For ZnBeO2 (P3m1), we look for the thickness of a film with (11-20) faces giving an ionisation energy of 6.56 eV, accepting results within 0.01 eV. The calculations use LDA in GPAW 26.7.0. These calculations start from structures that had already been relaxed with PBE. Only the settings 4.5, 5.9, 7.4 and 8.9 Å are available for runs in this workflow.

The first run, at 8.9 Å, gives 6.34 eV.

With the first run at the limit of the range giving too low a value, the remaining settings all lie on one side of it. Of these, 5.9 Å is taken next. The result is 6.51 eV.

Still short of the target, although the direction was correct. A run further on, at 4.5 Å, returns 6.56 eV.

With this value inside the tolerance, the workflow finishes.

Each run discussed in this section appears in the table below, listed in the order in which it was made.

```
thickness (Å),ionisation energy (eV)
8.9,6.34
5.9,6.51
4.5,6.56
```